Locating a crystal of required defect formation energy among point defects in crystals that contain oxygen

The task is to find, among 13 point defects in crystals that contain oxygen, one with a defect formation energy of 4.8 eV ± 0.2 eV. The candidates are calculated one after another with PBE+D3(BJ) in CP2K.

Earlier calculations have already determined the outward shift of the neighbours of each candidate. These values are listed here.

| candidate | crystal structure | defect | mean outward shift of neighbours (Å) |
|---|---|---|---|
| Bi2SO2 | P-3m1 | Bi vacancy, cell of 29 atoms | 0.29 |
| LiHO | – | Li vacancy, sheet, cell of 23 atoms | −0.10 |
| GeSnO4 | Cmmm | O vacancy (next to 1 Ge and 2 Sn), cell of 23 atoms | −0.10 |
| Si2GeSnO8 | Cmmm | Ge-on-Si antisite, cell of 24 atoms | 0.08 |
| Li2CdSiO4 | C2/m | O vacancy (5-fold site), −2.4% biaxial strain in the (001) plane, cell of 23 atoms | 0.07 |
| SiO2 | Pbcn | O vacancy, cell of 23 atoms | −0.05 |
| SiGe3O8 | C2 | O vacancy (site 3 of 4), cell of 23 atoms | −0.27 |
| RbKSn2O3 | R-3m | K-on-Rb antisite, +1% biaxial strain in the (0001) plane, cell of 28 atoms | −0.04 |
| MgZn2O3 | P-3m1 | Zn vacancy, +3% biaxial strain in the (0001) plane, cell of 23 atoms | 0.13 |
| CuAuO | Cmme | Au vacancy, cell of 23 atoms | −0.36 |
| Mg2ZnCdO4 | P4/mmm | Mg vacancy, cell of 31 atoms | 0.18 |
| In2CdO4 | spinel | O vacancy, cell of 27 atoms | −0.09 |
| SiGeO4 | C222_1 | O vacancy (site 2 of 2), cell of 23 atoms | −0.27 |

Among point defects in crystals that contain oxygen, earlier results show a common trend: the larger the outward shift of the neighbours, the higher the defect formation energy, in most cases. This trend directs the search.

We start with the Au vacancy in CuAuO, which gives −0.3 eV. The last value is too low. Choosing a larger outward shift of the neighbours leads to the Zn vacancy in MgZn2O3, with an outward shift of the neighbours of 0.13 Å, which gives 4.8 eV. The search ends here after two runs: this crystal meets the target.